Among 10 crystals of three elements, I searched for a minimum direct gap of 1.8 eV within 0.1 eV, running LDA in PySCF for one candidate at a time. All calculations use structures relaxed previously with r2SCAN+D3(BJ).

Known beforehand for each candidate is its mean atomic mass:

```
candidate  structure  mean atomic mass (u)
InH2N           P3m1                    33
WMoSe4         P-6m2                    99
HfSn4Se10      P-3m1                    96
GaH2N           P3m1                    21
Sn3Se2S4         P-1                    71
Sn3Se4S2       P-3m1                    82
Pt4SeS7         P3m1                    90
AlH2N           P3m1                    11
Bi2TeSe2        R-3m                   141
BiSbTe3          R3m                   143
```

Among crystals of three elements, a higher mean atomic mass has mostly gone with a smaller minimum direct gap in earlier results, so the search uses that. First candidate: HfSn4Se10, with a minimum direct gap of 0.9 eV. Too low. Moving to a lower mean atomic mass, I ran Sn3Se2S4 (mean atomic mass 71 u) and got 1.1 eV. Too low, so next a crystal with a lower mean atomic mass: InH2N (33 u), which gives 1.8 eV. That is close enough to 1.8 eV to be within the tolerance, so this crystal is the one sought.